**Which of the crystals of space group R-3m that contain nitrogen has the wanted density of states near the Fermi level**

Using SIESTA with optB88-vdW, we calculate the density of states near the Fermi level of 9 crystals of space group R-3m that contain nitrogen one at a time, until one reaches 0.4 states/eV per atom within 0.1 states/eV per atom. The table below summarizes the volume per atom of each candidate, taken from earlier calculations.

| candidate | volume per atom (Å³) |
|---|---|
| CrMoN2 | 9.65 |
| VMoN2 | 9.56 |
| Zr2Hf2C3N | 12.69 |
| ZrMoN2 | 11.23 |
| RuMoN2 | 10.12 |
| Zr4HfN5 | 12.11 |
| NbMoN2 | 10.64 |
| Hf3TiN4 | 11.30 |
| Ba2N | 33.23 |

To choose among the candidates, we use a trend seen in earlier results for crystals of space group R-3m that contain nitrogen: those with a larger volume per atom mostly show a lower density of states near the Fermi level. The calculation for ZrMoN2 comes first and gives 0.6 states/eV per atom. This is too high, so we turn to a crystal with a larger volume per atom: Zr4HfN5, whose volume per atom is 12.11 Å³. It gives 0.4 states/eV per atom. This is close enough to the target, so we have found the crystal in question.